Which of the crystals that contain niobium reaches a given Young's modulus

Among 10 crystals that contain niobium, we look for one with a Young's modulus of 199 GPa within 10 GPa, calculating the Young's modulus with PET-MAD-S 1.6 in UPET for one candidate at a time.

The following table shows the mean nearest-neighbour distance of each candidate, taken from earlier calculations.

\begin{tabular}{lrr}
\hline
candidate & structure & mean nearest-neighbour distance (Å) \\
\hline
Ti2Ta2NbVSi12 & C2 & 2.53 \\
Nb2MoN3 & Cmcm & 2.19 \\
Ta5NbC6 & P-3m1 & 2.23 \\
TaNb5Sb6 & Cm & 2.80 \\
TiNbAl6 & Cmmm & 2.70 \\
NbO2 & rutile & 2.01 \\
TiNbSi4 & P2\_1/m & 2.49 \\
TaNbAs2 & Pc & 2.62 \\
NbW2Si6 & C222 & 2.55 \\
TiNbN2 & Pmm2 & 2.18 \\
\hline
\end{tabular}

Among crystals that contain niobium, a larger mean nearest-neighbour distance mostly goes with a lower Young's modulus, according to earlier results. The search uses this to pick the next candidate.

Our first calculation, for NbW2Si6, gives a Young's modulus of 356 GPa. Since the result is too high, the next candidate has a larger mean nearest-neighbour distance. We choose TaNb5Sb6 (2.80 Å) and obtain 132 GPa. Drawing a straight line through the two latest results, we expect the target at a mean nearest-neighbour distance of about 2.73 Å. We take TiNbAl6, at 2.70 Å the closest left, and obtain 220 GPa. After three runs, the search ends without a match. The results so far and the rule that guides the search place the wanted crystal at a mean nearest-neighbour distance between 2.70 Å and 2.80 Å, yet none of the untried candidates falls in this range. The closest result is that of TiNbAl6, at 220 GPa.